Among 11 crystals of space group P4/nmm, we searched for one with a maximum zone-centre phonon frequency without LO shift of 417.68 cm⁻¹, within 10.00 cm⁻¹, calculating one candidate at a time with UPET at the PET-MAD-S 1.6+D3(BJ) level.

The following table collects the volumes per atom of the candidates, which are known from earlier calculations.

| candidate | volume per atom (Å³) |
|---|---|
| ZnSe | 22.12 |
| SrPbH4 | 14.53 |
| LaBiS2O | 22.41 |
| CuCl | 18.60 |
| NaAuSe | 22.95 |
| NaLiSe | 21.01 |
| PbO | 20.75 |
| SrPbF4 | 15.99 |
| CuI | 25.87 |
| CuBr | 21.39 |
| BaPbF4 | 17.32 |

Among crystals of space group P4/nmm, a larger volume per atom has mostly gone with a lower maximum zone-centre phonon frequency without LO shift in earlier results, and the choice of candidates is guided by this.

Calculated first, SrPbF4 has a maximum zone-centre phonon frequency without LO shift of 449.57 cm⁻¹.

Being too high, this led us to a candidate with a larger volume per atom, namely BaPbF4 (17.32 Å³), for which the calculation gives 426.36 cm⁻¹.

This crystal is therefore the one that was looked for, and the search ends after two runs.